Which pressure yields the wanted band gap in ScBO3 (R-3c)

At what pressure does the band gap of ScBO3 (R-3c) reach 3.959 eV, within 0.007 eV? Calculations with LDA in GPAW answer this. All crystal structures had been relaxed with PBE before these calculations. Runs are possible only at 0, 1.5, 3 and 6 GPa.

The first run, at 0 GPa, gives 3.919 eV. The value from the first run is too low. That run used an extreme setting, so every remaining setting lies on one side. We try 3 GPa next and get 3.992 eV. A straight line through the last two results points to 1.6 GPa. The nearest setting we can use is 1.5 GPa. It gives 3.957 eV. This is within the tolerance. The search ends.